### Finding the biaxial strain in the (001) plane that gives TiSi2O6 (C2) a chosen strain normal to the plane

Our target is a strain normal to the plane of −0.25 % for TiSi2O6 (C2), within 0.05 %. We vary the biaxial strain in the (001) plane and calculate each setting with PBE in VASP. We restrict the search to -1.5, -0.75, +0.75 and +1.5 %, since these are the only settings at which a run is possible.

We start with −1.5 % and obtain 0.34 %. The last value is too high, and a crystal that is stretched in a plane usually gets thinner across it. So we step to +0.75 %, where the calculation returns −0.24 %. The result matches −0.25 % within the tolerance, which ends the search.